We have 10 crystals of the WC type and want one with a volume per atom of 12.61 Å³, allowing 0.40 Å³. Calculations with PBEsol in GPAW 26.7.0 are made for one candidate at a time.

Before any calculation, we already know the mean atomic mass of each candidate, as listed below.

| candidate | mean atomic mass (u) |
|---|---|
| HfV | 114.72 |
| CdCo | 85.67 |
| MoC | 53.98 |
| CdHg | 156.50 |
| VS | 41.50 |
| TiP | 39.42 |
| TaS | 106.50 |
| MgBi | 116.64 |
| RhMo | 99.43 |
| NbS | 62.48 |

Among crystals of the WC type, a higher mean atomic mass has mostly gone together with a larger volume per atom in earlier results, and this guides our choice.

Our first candidate, CdHg, has a volume per atom of 21.98 Å³. The value lies above the target. Moving to a lower mean atomic mass, we calculate CdCo, whose mean atomic mass is 85.67 u, and get 14.74 Å³. A linear estimate from the last two results points to a mean atomic mass of about 64.83 u. Of those left, NbS is nearest at 62.48 u. It gives 15.12 Å³. The result for NbS moved away from the target, against the rule of thumb, so the mean atomic mass is not all that counts. We continue the search. Since we are above the target, we choose a crystal with a lower mean atomic mass. VS, at 41.50 u, gives 12.86 Å³. This is the crystal we were looking for, and the search ends here after four runs.